# Tuning the surface energy of HfWN2 (P-6m2) through the thickness of a film with (11-20) faces

We want the thickness of a film with (11-20) faces at which HfWN2 (P-6m2) has a surface energy of 2.313 J/m², give or take 0.008 J/m². To find it we run PBE calculations with VASP. Now, runs can be done at 4.4, 5.9, 7.4 and 8.8 Å, but not at any other setting.

The first run is at 5.9 Å, and it comes out at 2.358 J/m².

Too high, but one run alone doesn't show the direction, so we try 8.8 Å next and get 2.308 J/m².

That is within the tolerance of the target, so the search stops here.